Finding the biaxial strain in the (0001) plane that gives K3Sb (P6_3/mmc) a target minimum direct gap

Question: at which biaxial strain in the (0001) plane does the minimum direct gap of K3Sb (P6_3/mmc) reach 0.954 eV, within 0.007 eV? Calculations with HSE06@PBE in GPAW 26.7.0 answer it. Geometries were not relaxed here. They were taken from a relaxation with PBEsol. Runs are available only at -1, 0, +1 and +2 %.

The first run is at 0 %. It gives 1.006 eV. Too high. A second run at +1 % shows which way to go. It gives 0.958 eV. That is close enough to 0.954 eV. Search done after two runs.